Which value of the biaxial strain in the (11-20) plane gives Zn2SiSnO6 (R3) the required density

The task: find the biaxial strain in the (11-20) plane at which Zn2SiSnO6 (R3) has a density of 6.20 g/cm³, give or take 0.01 g/cm³. Each trial is a rigid-ion Morse calculation run in LAMMPS. Only the settings 0, +1.2, +2.4 and +3.6 % are open to us, so we work with these.

At +3.6 %, the first calculation gives 6.02 g/cm³. The current value is too low, and stretching a crystal usually lowers its density. Both together point to +1.2 % as the next setting. Running it gives 6.20 g/cm³. We are within the tolerance now, and the search stops.